The volume per atom of SiSn3O8 (C2/m) was to be brought to 11.042 Å³, within 0.010 Å³, by choice of the biaxial strain in the (001) plane. The runs used rigid-ion Morse in LAMMPS 22 Jul 2025. Only the settings -1, -0.5, 0, +0.5 and +1 % were available for the runs.

At 0 %, the first run gave 10.990 Å³.

With the value so far too low, the search moved to the side indicated by the physics, because stretching a crystal usually gives it more volume. The run at +1 % gave 11.099 Å³.

From the last two runs, a linear estimate pointed to about +0.48 %. At +0.5 %, the nearest setting available, the result was 11.044 Å³.

This was close enough to 11.042 Å³, and the search was closed after three runs.